**Searching crystals that contain tellurium for a wanted formation energy**

We look for a crystal with a formation energy of -0.65 eV/atom, within 0.02 eV/atom. There are 12 crystals that contain tellurium to choose from. Each candidate is calculated on its own, with r2SCAN in VASP.

The mean atomic mass of each candidate is already known. It is listed below.

| candidate | structure | mean atomic mass (u) |
|---|---|---|
| Cd4TeSe3 | Cm | 101.8 |
| Zn2Cd2TeS3 | Pmmm | 72.4 |
| Cd6TeSe5 | Cm | 99.7 |
| AlInHgTe2S2 | C2 | 94.5 |
| HgSnPb2Te4 | P2/m | 155.5 |
| ZrPtSn2Te8 | C2/m | 128.7 |
| GaIn3Te4 | I422 | 115.6 |
| Ag2Te | I4/mmm | 114.4 |
| Cd2Pb2TeSe2S | Pc | 119.6 |
| HfTeS | R3m | 112.7 |
| ScGeBiTe2S2 | Imm2 | 92.3 |
| Mg5Cd6HgTe6S6 | P31m | 81.4 |

Which candidate comes next? For crystals that contain tellurium, earlier results help. A higher mean atomic mass there mostly means a higher formation energy. Candidate 1 is AlInHgTe2S2. We get a formation energy of -0.60 eV/atom. The result is too high. Next comes a crystal with a lower mean atomic mass. We take Mg5Cd6HgTe6S6 (81.4 u) and get -0.83 eV/atom. We draw a straight line through the last two results. It points to a mean atomic mass of about 91.7 u. The closest remaining crystal is ScGeBiTe2S2 (92.3 u). Its result is -0.64 eV/atom. This is the crystal we were looking for.